### Which of the crystals that contain strontium has the target bulk modulus?

We look for a crystal with a bulk modulus of 156.3 GPa, give or take 4.0 GPa, among 11 crystals that contain strontium. The bulk modulus is computed for one candidate after another, with PET-OMat-S in UPET.

We already have the mean nearest-neighbour distance for all candidates from earlier calculations. Here they are:

```
candidate           mean nearest-neighbour distance (Å)
Sr2CdMoS6 (I4/m)                                  2.558
SrCo3O4 (Pm-3m)                                   2.297
Sr2HfCrO6 (P4/mmm)                                2.118
Sr3As2 (R-3c)                                     3.094
Sr3Mg3N4 (P2/m)                                   2.203
Sr2ZnP2 (Ibam)                                    2.736
CsSrAl7Ge (P4mm)                                  2.841
SrZrAl8 (C2/m)                                    2.752
SrSi2 (P4_332)                                    2.691
SrVAs2 (I4/mmm)                                   2.749
SrYFe2O5 (P4/mmm)                                 2.126
```

Among crystals that contain strontium, a larger mean nearest-neighbour distance has mostly gone with a lower bulk modulus in earlier results. We use that to guide the choice. Our first calculation is for CsSrAl7Ge and gives 42.6 GPa. Too low a value calls for a smaller mean nearest-neighbour distance. The candidate Sr2HfCrO6, with 2.118 Å, is calculated next and gives 157.3 GPa. So this is the one, and no further candidates need checking.